To establish the biaxial strain in the (100) plane that gives Bi2SeO5 (Aem2) a mean nearest-neighbour distance of 1.9623 Å, within 0.0008 Å, a series of rev-vdW-DF2 calculations is run in VASP 6.6.1. Calculations are available only at -4.5, -3, -1.5 and 0 %.

The search begins at -1.5 %, where the result is 1.9583 Å. Because stretching a crystal usually moves its atoms apart, a value that is too low points to 0 % as the next setting. This run gives 1.9618 Å. The result meets the target of 1.9623 Å within the tolerance, so the search stops after two runs.